# Finding a crystal with a required minimum direct gap among crystals that contain indium

This section shows how to search a set of 9 crystals that contain indium for a minimum direct gap of 0.54 eV, within 0.04 eV. The minimum direct gap of each candidate is calculated in turn with PW91 in FLEUR MaX-R8.1. The crystal structures used here had previously been relaxed with PBEsol. For every candidate the mean atomic mass is already known, as listed in the following table.

```json
[
  {"candidate": "InAlSb2", "structure": "I-42d", "mean atomic mass (u)": 96.33},
  {"candidate": "Sc3In2N5", "structure": "I4/mmm", "mean atomic mass (u)": 43.45},
  {"candidate": "GaInCu2O4", "structure": "P2/m", "mean atomic mass (u)": 46.95},
  {"candidate": "Sc4InN5", "structure": "R-3m", "mean atomic mass (u)": 36.47},
  {"candidate": "YGa2InN4", "structure": "P-42m", "mean atomic mass (u)": 49.90},
  {"candidate": "Li2GaInO4", "structure": "P2/m", "mean atomic mass (u)": 32.80},
  {"candidate": "GaInAg2O4", "structure": "P2/m", "mean atomic mass (u)": 58.03},
  {"candidate": "AlInCu2O4", "structure": "P-3m1", "mean atomic mass (u)": 41.61},
  {"candidate": "AlInAsP", "structure": "Pmm2", "mean atomic mass (u)": 61.92}
]
```

It helps to know a trend seen in earlier results for crystals that contain indium: a higher mean atomic mass usually comes with a smaller minimum direct gap. We rely on this trend when picking candidates. We begin with AlInCu2O4. Its minimum direct gap comes out as 1.39 eV. The result exceeds the target. Following the rule of thumb, we move to a higher mean atomic mass and calculate AlInAsP, whose mean atomic mass is 61.92 u. The result is 1.07 eV. If we draw a straight line through the last two results, we expect the target near a mean atomic mass of 95.56 u. The closest remaining crystal is InAlSb2 (96.33 u), which yields 0.55 eV. This crystal therefore meets the target of 0.54 eV, and the search is complete. It took three runs.